The aim was to find the thickness of a film with (11-20) faces at which the electron affinity of LiAlO2 (R-3m) reached 1.978 eV, within 0.020 eV. This was answered with r2SCAN calculations in VASP. The crystal structures had been relaxed with PBE beforehand. Only the settings 4.2, 5.7, 7.1 and 8.5 Å were available for the runs.

The search began at 7.1 Å, which gave 2.058 eV.

The result exceeded the target, but a single run gave no direction. A second run at 8.5 Å gave 1.984 eV.

This was close enough to 1.978 eV, and the search was closed after two runs.